Question: at which biaxial strain in the (0001) plane does the density of In6Sb2As3P (P3m1) reach 5.589 g/cm³, within 0.010 g/cm³? Answered by calculations with PBE in GPAW 26.7.0. The admissible settings are -3.6, -2.4, -1.2 and 0 %, and no others.

Run 1 (-2.4 %): 5.488 g/cm³.

Result so far: too low. Known relation: stretching a crystal usually lowers its density. Next setting accordingly: -3.6 %. Value: 5.585 g/cm³. This is within the tolerance, and the search ends.